Elastic constant C13 across crystals of three elements: looking for a match

I want to find which of 9 crystals of three elements has an elastic constant C13 of 49.69 GPa, within 4.00 GPa. I calculate the elastic constant C13 for one candidate at a time with PBEsol in the unnamed plane-wave code. Earlier calculations give the following volumes per atom for the candidates:

| candidate | structure | volume per atom (Å³) |
|---|---|---|
| ThRu3B2 | P6/mmm | 13.2 |
| CoCuSn4 | P4/mmm | 20.2 |
| Mg4As2Te | P-6m2 | 29.4 |
| TiVGe2 | P4/mmm | 16.0 |
| In5AsP4 | I-4 | 25.9 |
| BaAgBi | P6_3/mmc | 32.0 |
| GaIn2As3 | P3m1 | 26.4 |
| Si4GeC5 | I-4 | 10.6 |
| Zr2TiSi2 | P4/mbm | 17.2 |

From what I have seen before for crystals of three elements, the elastic constant C13 tends to fall as the volume per atom rises. I pick candidates on that basis.

Candidate 1 is Si4GeC5. Result: 132.86 GPa. The result is above the target, so I picked CoCuSn4, with a larger volume per atom of 20.2 Å³. Result: 58.63 GPa. Too high. I moved to In5AsP4, whose volume per atom is larger (25.9 Å³), and got 51.04 GPa. In5AsP4 comes out at 51.04 GPa, which meets the target of 49.69 GPa.